**Effective hole mass across crystals of two elements: finding a match to the target**

Out of 11 crystals of two elements, which one has an effective hole mass of 0.20 mₑ within 0.03 mₑ? Candidates are calculated one at a time with r2SCAN in GPAW 26.7.0 to answer this.

The candidates and their band gaps, as obtained in earlier calculations, are as follows:

| candidate | band gap (eV) |
|---|---|
| ZnTe (wurtzite) | 1.883 |
| BeO (wurtzite) | 8.339 |
| GeSe2 (P3_121) | 1.486 |
| CaSe (rock salt) | 2.541 |
| SiGe9 (Imm2) | 0.555 |
| NaBr (rock salt) | 4.981 |
| Na2S3 (Cmc2_1) | 1.444 |
| BaO (rock salt) | 2.383 |
| HgP2 (P2_1/c) | 0.297 |
| ZnO (zinc blende) | 1.138 |
| CsAu (CsCl type) | 1.271 |

The choice of candidates is guided by earlier results for crystals of two elements, in which a larger band gap has mostly gone together with a larger effective hole mass. First up is BaO, with a result of 1.04 mₑ. The result is too high, so a crystal whose band gap is smaller comes next. That is HgP2 (0.297 eV), which gives 0.20 mₑ. This is the one we were after, which ends the search after two runs.